Among 10 crystals that contain sulfur we look for a crystal whose Debye temperature is 208 K to within 5 K. Each candidate is calculated separately with MACE-MPA-0, using MACE 0.3.16. The search is guided by the mean atomic mass, which is known for all candidates:

<table>
<tr><th>candidate</th><th>mean atomic mass (u)</th></tr>
<tr><td>Zn5HgTeS5 (P3m1)</td><td>67.9</td></tr>
<tr><td>CdHg2S3 (P3m1)</td><td>101.6</td></tr>
<tr><td>KTl2Bi3S6 (C2/m)</td><td>105.6</td></tr>
<tr><td>Zr2HfMoS8 (C2/m)</td><td>59.4</td></tr>
<tr><td>AlGa3S6 (R3)</td><td>42.9</td></tr>
<tr><td>AuS (rock salt)</td><td>114.5</td></tr>
<tr><td>Zr2HfS6 (P-3m1)</td><td>61.5</td></tr>
<tr><td>Cs2Y2Hg2SeS5 (Amm2)</td><td>90.3</td></tr>
<tr><td>NaLi2Ga3Se3S3 (P31m)</td><td>48.3</td></tr>
<tr><td>GaInAg2S4 (I-42m)</td><td>66.1</td></tr>
</table>

For crystals that contain sulfur, earlier results suggest that a higher mean atomic mass usually comes with a lower Debye temperature, so the choice follows that trend. The first candidate is AlGa3S6. Its Debye temperature comes out as 313 K. The result is above the target. The next candidate should have a higher mean atomic mass, and Cs2Y2Hg2SeS5 (mean atomic mass 90.3 u) gives 182 K. This is too low, so a crystal with a lower mean atomic mass is taken next: Zn5HgTeS5, with 67.9 u. It gives 233 K. Taken together, the results so far and the rule that guided the search place the wanted crystal at a mean atomic mass between 67.9 u and 90.3 u. None of the untried candidates falls in that range, so the search ends without a match. The closest result was that of Zn5HgTeS5, at 233 K.